## Adjusting share of Sb replaced by As to set the volume per atom of GaSb (zinc blende)

Calculations with PBE in VASP 6.6.1 were used to find the share of Sb replaced by As at which the volume per atom of GaSb (zinc blende) came to 25.30 Å³, to within 0.30 Å³. Runs were available for 0, 25, 50, 75 and 100 %, and only for these.

The search began at 25 %, which gave 28.40 Å³.

The value was above the target. With one run only the direction was unknown, so 75 % was tried next, giving 25.27 Å³.

Since this met the target within the tolerance, the search was complete after two runs.

Interpolated between the runs, exactly 25.30 Å³ would have been reached at about 74.5 %.